This search looks for the share of S replaced by Te that brings the mean nearest-neighbour distance of Zn4CdSe2S3 (R3m) to 2.4875 Å, with a tolerance of 0.0090 Å, using Stillinger-Weber calculations run in LAMMPS 22 Jul 2025. Only the settings 0, 16.7, 50, 83.3 and 100 % were available for the runs.

The initial setting is 50 %, and it gives 2.4602 Å.

Because the value lies below the target and the direction is not yet known, we add a run at 0 %. It yields 2.3984 Å.

A straight line through the last two runs reaches the target at about 72 %. The nearest available setting is 83.3 %, which gives 2.5051 Å.

The search ends without a setting inside the tolerance. The target of 2.4875 Å falls between the results for 50 % and 83.3 %, which are adjacent among the available settings, yet both miss it. 83.3 % comes closest, with 2.5051 Å. Interpolating linearly between the two gives an estimate of about 70 %.